**Using the biaxial strain in the (001) plane to bring the mean nearest-neighbour distance of Si13Ge3 (Pm) to a wanted value**

The task in this exercise is to find the biaxial strain in the (001) plane that brings the mean nearest-neighbour distance of Si13Ge3 (Pm) to 2.343 Å, to within 0.001 Å, using Tersoff as implemented in LAMMPS. Calculations are available only at the following settings: -1.5, -0.75, 0, +0.75 and +1.5 %.

Starting at 0 %, the calculation yields 2.359 Å.

Physics tells us that stretching a crystal usually moves its atoms apart. With the current value too high, the search moves to -0.75 %, which gives 2.352 Å.

A straight line through the last two runs reaches the target at about -1.71 %. The nearest available setting is -1.5 %, which gives 2.343 Å.

This is within the tolerance, so the search ends.